Which of 14 crystals of space group Pmm2 has a formation energy of −2.03 eV/atom, within 0.10 eV/atom? We calculate the formation energy one candidate at a time with PBEsol in Quantum ESPRESSO. Known values of the mean nearest-neighbour distance, taken from earlier calculations, are given for all candidates in the table.

```
candidate   mean nearest-neighbour distance (Å)
MgZn5Te6                                 2.6389
HfTiNb2N4                                2.1616
HfTiSiGe                                 2.6643
TaNb3P4                                  2.5158
Hf3GeO8                                  1.9537
ZrSnPb2O6                                2.1291
Ni3Ag3Sn2                                2.7028
InAg5SnSb                                2.9136
CaHf2PbO6                                2.0831
Zr2HfSiO8                                1.9781
GeSnPb2                                  2.7738
AlGa5As3P3                               2.3984
FeNiPdPt                                 2.5977
Si3GeO8                                  1.7795
```

The choice is guided by earlier results for crystals of space group Pmm2: where the mean nearest-neighbour distance is larger, the formation energy is mostly higher as well.

Starting from InAg5SnSb, the calculated formation energy is 0.03 eV/atom.

The value lies above the target. Next is AlGa5As3P3, whose mean nearest-neighbour distance of 2.3984 Å is smaller, and it gives −0.37 eV/atom.

Too high. Moving to a smaller mean nearest-neighbour distance, we try Hf3GeO8 (1.9537 Å) and get −3.04 eV/atom.

A linear estimate based on the last two results gives a mean nearest-neighbour distance of about 2.1219 Å. Of the remaining crystals, ZrSnPb2O6 is closest at 2.1291 Å, and its result is −2.01 eV/atom.

That matches the target of −2.03 eV/atom, and the search among crystals stops here.